We looked for the biaxial strain in the (100) plane at which the strain normal to the plane of ZrPbSeO2 (P4mm) comes to -0.79 %, allowing a tolerance of 0.20 %. Each run used PBE in CP2K. Bear in mind that we can only look at -2, -1, +1 and +2 %, since those are the settings for which runs can be done here.

The first run, at +2 %, gives -1.56 %.

The value so far is too low. Since a crystal that is stretched in a plane usually gets thinner across it, the next setting to try is +1 %, which gives -0.79 %.

This is within the tolerance of the target, so the search stops here after two runs.